## GaIn3Sb2As2 (Pmm2): setting the lattice parameter b by share of In replaced by Al

The task is to find the share of In replaced by Al at which the lattice parameter b of GaIn3Sb2As2 (Pmm2) reaches 8.809 Å, within 0.020 Å. We answer this with PBEsol calculations in VASP 6.6.1. Calculations are limited to this set: 0, 33.3, 66.7 and 100 %.

Our starting point is 33.3 %, with a result of 8.680 Å.
We are below the target and do not yet know which way to go, so we also run at 66.7 %. That gives 8.499 Å.
The linear estimate from the last two runs is about 9 %. At 0 %, the nearest available setting, we get 8.810 Å.
The result lies within the tolerance, which completes the search.

For reference, here are all of the runs in the order they were carried out.

```
share replaced (%)  b (Å)
33.3                8.680
66.7                8.499
0                   8.810
```